For Al2PBr (P-6m2) we search for the pressure that gives a lattice parameter c of 15.8152 Å within 0.0500 Å. Each run is a rev-vdW-DF2 calculation in Quantum ESPRESSO. Only 0, 2, 4 and 8 GPa are available as settings for a run.

We start at 0 GPa and get 16.4458 Å. The value so far is too high. Since pressure usually shortens the lattice parameters, the next setting to try is 4 GPa, which gives 15.9289 Å. We moved in the right direction, just not far enough. The next run is at 8 GPa, further on, and gives 15.6808 Å. We stop here with no setting that works. The results for 4 GPa and 8 GPa lie on either side of 15.8152 Å, and these two settings are next to each other, so there is nothing in between to try. Neither is within the tolerance. The closest is 4 GPa, giving 15.9289 Å, and a straight line between the two results crosses the target at about 5.8 GPa.